Which of 14 crystals that contain fluorine has a density of 2.74 g/cm³, to within 0.10 g/cm³? To answer this, candidates are calculated one after another with SevenNet-0, using SevenNet. The known values of mean atomic mass for the candidates are collected in the table below.

| candidate | structure | mean atomic mass (u) |
|---|---|---|
| RbF | zinc blende | 52 |
| Ti4Pb2ClO9F | Cm | 47 |
| MgGa2N2F2 | F-43m | 33 |
| AlCuF4 | R-3m | 28 |
| Ga4P3F3 | Cm | 43 |
| Na5LiF6 | P-3m1 | 20 |
| RbMgCuF4 | P4/mmm | 36 |
| Cu6I3Br2F | P31m | 78 |
| SrCaF4 | P4/mmm | 34 |
| LiAlF4 | P-43m | 18 |
| Cs4HCl2F | Cmmm | 78 |
| BeF2 | P6_222 | 16 |
| CsAuF2 | R-3m | 92 |
| SrAgOF | P4/nmm | 58 |

The choice among the candidates draws on earlier results for crystals that contain fluorine, in which those with a higher mean atomic mass mostly also have a higher density.

1. The first candidate is MgGa2N2F2, whose density comes out as 4.29 g/cm³.
2. Because the result is too high, a candidate with a lower mean atomic mass followed, namely BeF2 with 16 u. The calculated value is 2.09 g/cm³.
3. Joining the last two results by a straight line gives a mean atomic mass of about 21 u for the target. Among those left, Na5LiF6 (20 u) is nearest, and its result was 2.69 g/cm³.

This crystal meets the requirement, and the search is accordingly closed.